Among 10 crystals of space group C2/m, I wanted to find one with a shear modulus of 114.8 GPa, allowing 6.0 GPa. Rather than calculating all of them, I computed the shear modulus with PET-OMat-S in UPET 0.3.1 for one candidate after another.

From earlier calculations, the mean nearest-neighbour distance of each candidate is already known. I list these values in the following table.

```
candidate  mean nearest-neighbour distance (Å)
SiC                                     1.7777
Zn5Ni4Pt                                2.5132
MnFe2Ni3                                2.4931
Ag2GePbS4                               2.6694
Co2PdPtO4                               1.9363
TiTaWC3                                 2.1850
ZrHf2C2N                                2.3050
Sr4MnPdO6                               2.1999
TaW2Mo                                  2.7658
YS2                                     2.5160
```

Among crystals of space group C2/m, a larger mean nearest-neighbour distance has mostly gone together with a lower shear modulus in earlier results, and I let this guide my choice.

A first calculation, for Zn5Ni4Pt, gives 57.6 GPa.

This is too low, so I turned to a crystal with a smaller mean nearest-neighbour distance: TiTaWC3, whose mean nearest-neighbour distance is 2.1850 Å. It gives 177.5 GPa.

On a linear estimate, the target corresponds to a mean nearest-neighbour distance of about 2.3566 Å. Among the candidates not yet tried, ZrHf2C2N is closest with 2.3050 Å. Its result is 171.3 GPa.

Since the value exceeds the target, the next candidate should have a larger mean nearest-neighbour distance. I chose MnFe2Ni3 (2.4931 Å) and obtained 70.0 GPa.

The search therefore ends without a match. Taken together with the rule I followed in choosing candidates, the results so far place the wanted crystal at a mean nearest-neighbour distance between 2.3050 Å and 2.4931 Å, yet none of the candidates I have not tried falls in that interval. The nearest result came from MnFe2Ni3, at 70.0 GPa.